Goal: an electron affinity of 5.03 eV, within 0.07 eV. Candidates: 10 films that contain aluminium. Method: PBEsol in VASP 6.6.1, one candidate per run.

The table below gives the mean nearest-neighbour distance for each candidate. The values come from earlier calculations.

```json
[
  {"candidate": "AlGa4Sb2As3(11-20)", "crystal structure": "R3m", "film": "6.2 Å", "mean nearest-neighbour distance (Å)": 2.5085},
  {"candidate": "Al5SbAs4(100)", "crystal structure": "I-4m2", "film": "8.2 Å", "mean nearest-neighbour distance (Å)": 2.4635},
  {"candidate": "Al2BAs3(010)", "crystal structure": "Imm2", "film": "22.8 Å", "mean nearest-neighbour distance (Å)": 2.2197},
  {"candidate": "KTi2AlO6(110)", "crystal structure": "Amm2", "film": "4.3 Å", "mean nearest-neighbour distance (Å)": 1.8361},
  {"candidate": "Al5As4P(100)", "crystal structure": "I-4m2", "film": "4.0 Å", "mean nearest-neighbour distance (Å)": 2.3716},
  {"candidate": "AlInAsP(010)", "crystal structure": "Cc", "film": "8.2 Å", "mean nearest-neighbour distance (Å)": 2.4206},
  {"candidate": "Sc2AlN3(100)", "crystal structure": "Cmc2_1", "film": "10.6 Å", "mean nearest-neighbour distance (Å)": 1.9654},
  {"candidate": "AlInCdO4(11-20)", "crystal structure": "R3m", "film": "8.3 Å", "mean nearest-neighbour distance (Å)": 1.9694},
  {"candidate": "Al3In2P5(11-20)", "crystal structure": "R3m", "film": "6.0 Å", "mean nearest-neighbour distance (Å)": 2.3950},
  {"candidate": "AlGaCu2O4(001)", "crystal structure": "Pnnm", "film": "7.3 Å", "mean nearest-neighbour distance (Å)": 1.8421}
]
```

Among films that contain aluminium, earlier results link mean nearest-neighbour distance and electron affinity. A larger mean nearest-neighbour distance mostly means a larger electron affinity. We pick candidates on that basis.

KTi2AlO6(110) is calculated first. Its electron affinity is 3.09 eV. The value is too low. A larger mean nearest-neighbour distance should help, so we try Al3In2P5(11-20) (2.3950 Å). It gives 5.00 eV. So this is the crystal we wanted. It meets 5.03 eV.